## Searching crystals of three elements for a crystal with a chosen minimum direct gap

Among 14 crystals of three elements, the search looks for one whose minimum direct gap comes to 1.772 eV, give or take 0.100 eV, calculating candidates one by one with HSE06@PBE in GPAW. All values refer to crystal structures that were relaxed beforehand with PBEsol.

The table below lists the mean atomic mass of each candidate, which is already known.

| candidate | structure | mean atomic mass (u) |
|---|---|---|
| NaAsSe2 | R-3m | 63.96 |
| Ga3In2P5 | C2 | 59.37 |
| HfSn2O6 | I4/mmm | 56.88 |
| ZrGe2O6 | C222 | 36.94 |
| Y3SbO6 | R3 | 48.45 |
| Al2BP3 | P3m1 | 26.28 |
| KLiO2 | P6_3/mmc | 19.51 |
| ZnCdCl4 | I-4 | 53.27 |
| Zn2TeSe | P-4m2 | 84.33 |
| Rb2PbO2 | P2_12_12_1 | 82.03 |
| CsReS4 | I4_1/amd | 74.56 |
| Mg4Zn3O7 | C2/m | 28.95 |
| GaAgO2 | P6_3/mmc | 52.40 |
| Ba2PCl | R-3m | 85.27 |

The choice is guided by a trend seen in earlier results for crystals of three elements: those with a higher mean atomic mass mostly have a smaller minimum direct gap.

The calculation begins with GaAgO2 and returns 3.519 eV. That is too high, so the next candidate should have a higher mean atomic mass: Rb2PbO2, with 82.03 u. It gives 3.605 eV. Against expectation, Rb2PbO2 takes the value away from the target. The mean atomic mass alone cannot decide the matter, and the search goes on. Being too high, the result points towards a higher mean atomic mass, so Ba2PCl is tried next. Its mean atomic mass is 85.27 u, and it yields 1.823 eV. That is within the tolerance, so this crystal is the one the search was looking for, found after three runs.